Dependence of the band gap of ZnBeS2 (P-4m2) on the pressure

The question here is which pressure gives ZnBeS2 (P-4m2) a band gap of 2.767 eV, within 0.008 eV. It is answered by a series of PBEsol calculations in VASP. Calculations are available only at the settings 0, 1.5, 3 and 6 GPa.

Starting at 0 GPa, the calculation produces 2.936 eV. First run: extreme setting, value too high. Only the settings on one side remain, so 3 GPa comes next. Result: 2.853 eV. A straight line fitted to the previous two runs crosses the target at about 6.1 GPa. The next calculation uses the closest available setting, 6 GPa, and yields 2.772 eV. The result falls within the tolerance, which ends the search after three runs.